# The band gap of AlBN2 (P3m1) as a function of share of Al replaced by Sc

My aim in this section is to find the share of Al replaced by Sc at which AlBN2 (P3m1) attains a band gap of 1.9 eV, to within 0.1 eV. The calculations were done with PBEsol, using SIESTA 5.4.2. The available data are limited to the settings 0, 33.3, 66.7 and 100 %.

The first run, at 33.3 %, gives 3.5 eV.

This is too high. Since one run does not tell me in which direction to move, I made a second run at 66.7 %, which gives 2.3 eV.

That step was in the right direction but too short. The next run, further on at 100 %, gives 1.9 eV.

This lies within the tolerance of the target, so I end the search here, after three runs.

I summarise the runs of this section in the table below, keeping the order in which they were done.

```
share replaced (%)  band gap (eV)
33.3                          3.5
66.7                          2.3
100                           1.9
```